The question is which of 13 crystals of three elements has a band gap of 2.735 eV, to within 0.100 eV. The band gap is calculated for one candidate at a time with r2SCAN+D3(BJ) in the unnamed code.

For each candidate, the mean nearest-neighbour distance from previous calculations is listed below.

| candidate | mean nearest-neighbour distance (Å) |
|---|---|
| CuRuMo2 (P4mm) | 2.6141 |
| Nb2As3P (Cm) | 2.5723 |
| ScAuO2 (R-3m) | 2.0573 |
| MgGa2Se4 (R-3m) | 2.4050 |
| Ta2Al5Ag (P4/mmm) | 2.7376 |
| MgZnO2 (Pmc2_1) | 1.9572 |
| Sc2Zr2O7 (Fd-3m) | 2.0998 |
| H8C13O (P2/c) | 1.1645 |
| Sc4GaN5 (R-3m) | 2.2062 |
| ScAlN2 (R-3m) | 2.1059 |
| Hf2TeSe3 (Cm) | 2.6987 |
| ZrTeSe (P-3m1) | 2.7769 |
| PtSnTe4 (P3m1) | 2.8232 |

For crystals of three elements, earlier data show a smaller band gap mostly accompanying a larger mean nearest-neighbour distance. That trend informs which candidate comes next.

1. First up is CuRuMo2, which gives 0.000 eV.
2. As the result is below the target, the next candidate should have a smaller mean nearest-neighbour distance. H8C13O, at 1.1645 Å, comes out at 2.709 eV.

That matches the target of 2.735 eV. Search closed after two runs.